The question for Ga3InO6 (R3) is this: at which strain along [0001] under uniaxial stress does its volume per atom come to 10.98 Å³, within 0.01 Å³? Calculations with PBE in VASP will tell us. Here the choice is limited: a run can be performed at -1.2, 0, +1.2 and +2.4 %, and at no other setting.

The search opens with a run at 0 %, which gives 10.84 Å³. We know that stretching a crystal usually gives it more volume. With the current value too low, this points us toward +2.4 %, and the run there gives 10.99 Å³.

This meets the target of 10.98 Å³ within the tolerance, which brings the search to an end. If we interpolate between the runs, the value of exactly 10.98 Å³ corresponds to about +2.24 %.